The net spin moment per atom of crystals that contain zirconium compared with a target value

Among 12 crystals that contain zirconium, the question is which has a net spin moment per atom of 0.8 μB, within 0.1 μB. To answer it, candidates are calculated in turn with PBE+U in VASP 6.6.1.

The following table collects the volume per atom of the candidates from earlier calculations.

| candidate | volume per atom (Å³) |
|---|---|
| Mg2Zr2Cr2O9 (P-3c1) | 11.3 |
| RbZrCoF7 (Cmcm) | 15.0 |
| BaEuZr2O6 (P4/mmm) | 14.8 |
| Gd3ZrBi5 (P6_3/mcm) | 29.0 |
| ZrFeAgF7 (Cmcm) | 14.6 |
| GdZrCo12P7 (P-6) | 11.8 |
| LiZrNiO4 (Pmc2_1) | 10.8 |
| ZrMn4Sn5O15 (Cmm2) | 13.8 |
| LiZr2CoF11 (C2/m) | 14.0 |
| ZrMnPb2O6 (P4mm) | 13.6 |
| Li2ZrMn3O8 (Cc) | 10.9 |
| Zr3MnO8 (Fmm2) | 11.2 |

Earlier data on crystals that contain zirconium show a tendency that helps here. Those with a larger volume per atom mostly also have a larger net spin moment per atom, and the next candidate is chosen accordingly. For ZrMnPb2O6, the first candidate, the calculated net spin moment per atom is 0.3 μB. Since the result lies below the target, we turn to a crystal with a larger volume per atom. This is Gd3ZrBi5, at 29.0 Å³, and it gives 0.8 μB. The result for Gd3ZrBi5, 0.8 μB, meets the target. In total the search needed two runs.